### On the choice of shear strain between [1-100] and [11-20] for a specified mean nearest-neighbour distance in NbMoAs2 (P-6m2)

The question is at which shear strain between [1-100] and [11-20] the mean nearest-neighbour distance of NbMoAs2 (P-6m2) reaches 2.587 Å, within 0.001 Å. It is answered by calculations with AM05 in SIESTA 5.4.2. At settings other than 0, +1.2, +2.4 and +3.6 %, no runs could be done.

The first run, at 0 %, gives 2.601 Å. The first run was made at one end of the available range of settings, and its value was too high. Only settings on one side therefore remain, and the next run, at +1.2 %, gives 2.597 Å. Drawing a straight line through the two most recent results gives an estimate of about +4.2 %. At the nearest available setting, +3.6 %, the value is 2.587 Å. With this value the tolerance is met, and the search is complete.